Among 10 crystals that contain nitrogen, the search looks for a maximum zone-centre phonon frequency without LO shift of 1052 cm⁻¹, within 20 cm⁻¹. Each candidate is calculated in turn with PBEsol in VASP 6.6.1.

Known volume per atom of the candidates, from earlier calculations, is listed below.

```
candidate  structure  volume per atom (Å³)
BaCaIN          Pmm2                  32.5
TaVN          P4/nmm                  11.4
AlGaPN          Pmm2                  15.1
GaInAsN       Pmc2_1                  18.5
YGa2N3          Immm                  11.2
Zr2N2O        I4/mmm                  17.6
LiCNO            R3m                  10.7
Y2ScInN4         R3m                  13.1
AlNO4         P3_121                   9.8
Si4GeSnN8         Pm                  11.6
```

The choice is guided by earlier results for crystals that contain nitrogen: where the volume per atom is larger, the maximum zone-centre phonon frequency without LO shift is mostly lower.

Calculated first, GaInAsN has a maximum zone-centre phonon frequency without LO shift of 569 cm⁻¹. That is too low, so a crystal with a smaller volume per atom is next: Y2ScInN4, at 13.1 Å³. It gives 587 cm⁻¹. The result falls short, so the search moves to a smaller volume per atom: LiCNO (10.7 Å³) yields 2288 cm⁻¹. A linear estimate gives a volume per atom of about 12.4 Å³. The closest remaining candidate is Si4GeSnN8, at 11.6 Å³, with 1053 cm⁻¹. This is the crystal the search was for, and no further candidate is checked.